Choice of thickness of a film with (100) faces for a target density of states near the Fermi level of ZrVSi (P4/nmm)

Runs with PBE in Quantum ESPRESSO 7.5 determine at which thickness of a film with (100) faces the density of states near the Fermi level of ZrVSi (P4/nmm) comes to 1.35 states/eV per atom, within 0.02 states/eV per atom. Calculations are available only at 3.7, 5.5, 7.4 and 9.2 Å.

Starting at 7.4 Å, the result is 0.88 states/eV per atom. This is too low, and one run does not show which way to go. A second run at 3.7 Å gives 1.34 states/eV per atom. The result meets the target of 1.35 states/eV per atom within tolerance, so the search stops here, after two runs.